Search over biaxial strain in the (0001) plane for a target mean nearest-neighbour distance of MnSe (NiAs type)

This section finds the biaxial strain in the (0001) plane giving MnSe (NiAs type) a mean nearest-neighbour distance of 2.6770 Å, within 0.0020 Å, using SevenNet-l3i5 calculations in SevenNet. Runs exist for 0, +1, +2 and +3 % only. Other settings are not covered.

Run 1: +3 %, result 2.7155 Å. +2 % is chosen next. The value so far is too high, and stretching a crystal usually moves its atoms apart. The run with +2 % gives 2.7022 Å. A straight line through the last two runs reaches the target at about +0.1 %. The nearest available setting is 0 %, which gives 2.6784 Å. The result matches 2.6770 Å within the tolerance. The search ends after three runs.